The task was to find the strain along [110] under uniaxial stress that brought the minimum direct gap of SiO2 (I-42d) to 5.64 eV, within 0.01 eV. Each run was an LDA calculation done in VASP. All structures had been relaxed with r2SCAN before we ran the calculations described here. We restricted ourselves to 0, +1, +2 and +3 %, because no calculations could be carried out at any other setting.

At 0 %, the first calculation gave 5.71 eV. We had started at one end of the range, and the result there was already too high. Because no setting lay further out on that side, the search could only continue in the other direction. The next run used +1 % and returned 5.67 eV. A straight line through the last two runs reached the target at about +1.8 %. The nearest setting available was +2 %, which gave 5.64 eV. Since this was close enough to the target of 5.64 eV, no further runs were needed.